### Search among crystals of space group C2/c that contain oxygen for a wanted band gap

Target band gap 2.817 eV, tolerance 0.100 eV, among 10 crystals of space group C2/c that contain oxygen. Calculations one candidate at a time, LAK in VASP 6.6.1. All structures had been relaxed with PBEsol prior to the calculations.

Known in advance for all candidates: the mean atomic mass.

| candidate | mean atomic mass (u) |
|---|---|
| ScTaO4 | 48 |
| LiAuO2 | 59 |
| SbO2 | 51 |
| KSbO2 | 48 |
| MgGeO3 | 29 |
| Sn2TeO5 | 56 |
| Sr2TeO5 | 48 |
| Ge2SnO6 | 40 |
| LiNbO3 | 30 |
| CsSbO2 | 72 |

The choice of candidate relies on earlier results for crystals of space group C2/c that contain oxygen, in which a higher mean atomic mass mostly came with a smaller band gap.

First run on Sr2TeO5: 3.393 eV.

Since the value is above the target, Sn2TeO5 follows, with its higher mean atomic mass of 56 u. It gives 1.669 eV.

The last two results, joined by a straight line, place the target near a mean atomic mass of 51 u. Of the remaining candidates, SbO2 (51 u) is closest. Result 2.870 eV.

The target was 2.817 eV, and this crystal meets it. Search stopped after three runs.